# Tuning the strain normal to the plane of SiGe4SnN8 (R3m) by means of the biaxial strain in the (0001) plane

The aim here is to find the biaxial strain in the (0001) plane at which SiGe4SnN8 (R3m) has a strain normal to the plane of -0.38 %, within 0.04 %, using PBEsol calculations in VASP. Runs are possible at -1, -0.5, +0.5 and +1 % and at no other setting.

The first run, at +0.5 %, gives -0.19 %. At this point the result is too high. It is known that a crystal that is stretched in a plane usually gets thinner across it, so the search moves to +1 %, obtaining -0.37 %. That is within the tolerance of the target value, and no further runs are needed.